Calculations with PBE in the unnamed plane-wave code were made, one candidate at a time, to find which of 10 crystals of space group I4_1/amd that contain boron had a density of 17.72 g/cm³ within 0.10 g/cm³.

Each candidate's mean atomic mass, known beforehand, is given in the table below.

```json
[
  {"candidate": "BP2", "mean atomic mass (u)": 24.25},
  {"candidate": "TiB2", "mean atomic mass (u)": 23.16},
  {"candidate": "B2C", "mean atomic mass (u)": 11.21},
  {"candidate": "BBr2", "mean atomic mass (u)": 56.87},
  {"candidate": "CaB2", "mean atomic mass (u)": 20.57},
  {"candidate": "Ga2B", "mean atomic mass (u)": 50.09},
  {"candidate": "B", "mean atomic mass (u)": 10.81},
  {"candidate": "SrB", "mean atomic mass (u)": 49.22},
  {"candidate": "Ir2B", "mean atomic mass (u)": 131.75},
  {"candidate": "B2P", "mean atomic mass (u)": 17.53}
]
```

Among crystals of space group I4_1/amd that contain boron, earlier results had shown that the density was mostly higher where the mean atomic mass was higher. The candidates were picked with this in mind.

1. For CaB2, the first candidate, the density came out as 2.78 g/cm³.
2. Since the value fell short of the target, Ir2B, with its higher mean atomic mass of 131.75 u, was taken next, giving 17.69 g/cm³.

That result was within the tolerance, and the search among the crystals ended with this one.